Searching crystals of four elements for a wanted longitudinal speed of sound

The goal is to find, among 11 crystals of four elements, one with a longitudinal speed of sound of 2.88 km/s to within 0.20 km/s. We compute the longitudinal speed of sound candidate by candidate, using PBEsol in Quantum ESPRESSO. Earlier calculations have the mean nearest-neighbour distance for all the candidates, listed below.

| candidate | structure | mean nearest-neighbour distance (Å) |
|---|---|---|
| RbKCd2F6 | Fm-3m | 2.39 |
| Sc2AlGaN4 | R3m | 2.14 |
| CaCdC2O6 | R-3 | 1.50 |
| ZnCoRuGe | F-43m | 2.52 |
| ZnBeTeSe | R3m | 2.32 |
| NaLi2LaSb2 | P-3m1 | 2.90 |
| Ca2MgSO6 | Fm-3m | 1.89 |
| RbK2AuO | P4/mmm | 2.83 |
| GaHgSbTe | R3m | 2.68 |
| AlCd2CuSe4 | I-4 | 2.46 |
| Zn6Te3Se2S | P3m1 | 2.47 |

Going by earlier results for crystals of four elements, those whose mean nearest-neighbour distance is larger mostly have a longitudinal speed of sound that is lower. That steers the next pick. We start with Zn6Te3Se2S, whose longitudinal speed of sound comes out as 4.11 km/s. That is too high, so a crystal with a larger mean nearest-neighbour distance comes next: GaHgSbTe, with a mean nearest-neighbour distance of 2.68 Å. It gives 3.29 km/s. A straight line through the last two results puts the target at a mean nearest-neighbour distance of about 2.79 Å. Of the candidates left, RbK2AuO is nearest, at 2.83 Å, and gives 2.93 km/s. That matches 2.88 km/s, so the search ends here after three runs.